The task was to identify, among 9 crystals of space group Pmm2, a crystal with a minimum direct gap of 0.8 eV ± 0.1 eV. I calculated candidates one by one using LDA in PySCF. The crystal structures were relaxed beforehand with rev-vdW-DF2.

For every candidate, the mean atomic mass was known beforehand. It is listed below.

\begin{tabular}{lr}
\hline
candidate & mean atomic mass (u) \\
\hline
Al3B5N8 & 15.44 \\
W3MoS8 & 75.33 \\
WMo3Se8 & 91.95 \\
Ge4Se3S & 69.94 \\
GaB3PN3 & 21.89 \\
W3MoTe8 & 139.02 \\
SnPb3O4 & 100.54 \\
WMo3Te8 & 124.37 \\
WMo3S8 & 60.68 \\
\hline
\end{tabular}

Earlier results for crystals of space group Pmm2 show that those with a higher mean atomic mass mostly have a smaller minimum direct gap. I use this to guide the choice.

My first calculation was for WMo3S8. It gave 1.5 eV. Since the value exceeds the target, I took WMo3Se8, whose mean atomic mass is higher at 91.95 u. The result was 1.1 eV. By a linear estimate from the last two results, the target corresponds to a mean atomic mass near 115.40 u. The closest candidate left is WMo3Te8, at 124.37 u. It gave 0.8 eV. This crystal is the one I was looking for.